# Target effective hole mass of AlInAs2 (P-4m2) and the share of As replaced by P that yields it

Using VASP with PBEsol, we locate the share of As replaced by P at which AlInAs2 (P-4m2) reaches an effective hole mass of 0.133 mₑ to within 0.007 mₑ. The available settings are limited to 0, 25, 50, 75 and 100 %.

Our starting point is 25 %, with a result of 0.145 mₑ. The result lies above the target, so we probe 50 % to see which way the value moves. This run gives 0.180 mₑ. Since the previous step goes in the wrong direction, we try 0 % on the other side, which yields 0.111 mₑ. The target of 0.133 mₑ falls between the results of the adjacent settings 0 % and 25 %. Both miss the tolerance, so the search finds no suitable setting. The best of the two is 25 %, which gives 0.145 mₑ, and a straight line between the results meets the target at about 16 %.